The task is to find the strain along [100] under uniaxial stress that brings the volume per atom of BaSrTa2O6 (Amm2) to 13.259 Å³, within 0.005 Å³. Each run is a calculation with PBEsol in SIESTA. Runs are possible at 0, +0.8, +1.6 and +2.4 %, and at no other setting.

The first run, at 0 %, gives 13.222 Å³.

So far the result is too low. It is known that stretching a crystal usually gives it more volume. The search therefore moves to +0.8 %. The value there is 13.256 Å³.

The target of 13.259 Å³ is thus met. The search required two runs.